The aim was to find the pressure at which the refractive index at 589 nm of CaAg2S2 (P-3m1) reached 3.05, within 0.01. This was done with PBEsol calculations in VASP. The calculations were restricted to the settings 0, 5, 10 and 20 GPa, and no other values were accessible.

The search began at 20 GPa, which gave 3.20.

Since the first run was at the limit of the range and gave too high a value, every remaining candidate lay on one side of it. The following run used 5 GPa and returned 3.05.

That value was close enough to 3.05, and no further runs were made. In total the search took two runs.